## Finding the pressure that gives AlGaIn2O6 (R3) a chosen density

The goal is to find the pressure that gives AlGaIn2O6 (R3) a density of 6.68 g/cm³, within 0.02 g/cm³. Calculations with MACE-MPA-0+D3(BJ) in MACE are used for this. Runs are possible only at the following settings: 0, 2.5, 5, 7.5 and 10 GPa.

The first run, at 0 GPa, gives 6.51 g/cm³. So far the result is too low. Since pressure raises the density, the next setting should be 5 GPa. The run with 5 GPa gives 6.69 g/cm³. The result matches 6.68 g/cm³ within the tolerance. So the search stops after two runs. Interpolation between the runs suggests that 6.68 g/cm³ is reached exactly at about 4.72 GPa.